Among 11 crystals that contain potassium, the search is for a crystal with a band gap of 3.68 eV, within 0.20 eV, and the candidates are taken one by one and calculated with PBEsol using Quantum ESPRESSO.

Earlier calculations have already provided the formation energy for every candidate, and these values are collected below.

| candidate | formation energy (eV/atom) |
|---|---|
| KAuCl4 (P2_1/c) | -0.9752 |
| KGaSO (Pmm2) | -1.2450 |
| KZnP (P6_3/mmc) | -0.4491 |
| K2Li2SeS (Imma) | -1.2394 |
| K3ZnCl5 (I4/mcm) | -1.7509 |
| KHF2 (R-3m) | -2.3653 |
| K4SeS (R-3m) | -1.0833 |
| KAl2TlCl8 (Cmmm) | -1.4837 |
| RbKTa2O6 (C2/m) | -2.6957 |
| K12TeSeC2 (P2/m) | 0.2620 |
| K2SnCl6 (P2_1/c) | -1.5362 |

For crystals that contain potassium, earlier results indicate that a higher formation energy mostly comes with a smaller band gap. This relation is used to direct the search. The search begins with KGaSO, whose band gap comes out as 0.00 eV. Since this is too low, a crystal with a lower formation energy is taken next: RbKTa2O6, with a formation energy of -2.6957 eV/atom, which gives 3.63 eV. The search therefore ends with this crystal, which matches the target of 3.68 eV after two runs.